Finding a wanted substitution energy among barium-doped crystals that contain oxygen

Among 12 barium-doped crystals that contain oxygen, I wanted to find one with a substitution energy of 4.3 eV, allowing 0.3 eV. Rather than calculating all of them, I computed the substitution energy with PBEsol in the unnamed code for one candidate after another. The table below gives the distance to the site's neighbours for each candidate, as obtained in earlier calculations.

```
candidate  crystal structure                      defect  mean distance to neighbours (Å)
KPd2O3                  R-3m  Ba-doped, cell of 48 atoms                            2.660
La2O3                   Ia-3  Ba-doped, cell of 40 atoms                            2.633
SrSiO3      cubic perovskite  Ba-doped, cell of 40 atoms                            2.636
SrMoO4                I4_1/a  Ba-doped, cell of 48 atoms                            2.675
MgO2                    Pa-3  Ba-doped, cell of 48 atoms                            2.529
Y2O3                   P-3m1  Ba-doped, cell of 45 atoms                            2.601
ZrO2                P4_2/nmc  Ba-doped, cell of 48 atoms                            2.555
LaTaO4                Cmc2_1  Ba-doped, cell of 24 atoms                            2.775
SrNb3O6                  R3m  Ba-doped, cell of 70 atoms                            2.675
K2NbSbO6                Pmm2  Ba-doped, cell of 40 atoms                            2.813
KNbO3                   Amm2  Ba-doped, cell of 30 atoms                            2.808
LaYO3                    R32  Ba-doped, cell of 30 atoms                            2.665
```

To choose among the candidates, I rely on a trend seen in earlier results for barium-doped crystals that contain oxygen: where the distance to the site's neighbours is larger, the substitution energy is mostly lower.

I began with Ba-doped KNbO3, for which the substitution energy comes out as -2.4 eV. This is too low, so I turned to a crystal with a smaller distance to the site's neighbours: Ba-doped Y2O3, whose distance to the site's neighbours is 2.601 Å. It gives 5.2 eV. On a linear estimate, the target corresponds to a distance to the site's neighbours of about 2.626 Å. Among the candidates not yet tried, Ba-doped La2O3 is closest with 2.633 Å. Its result is 4.2 eV. I stop here, since this crystal meets the target of 4.3 eV.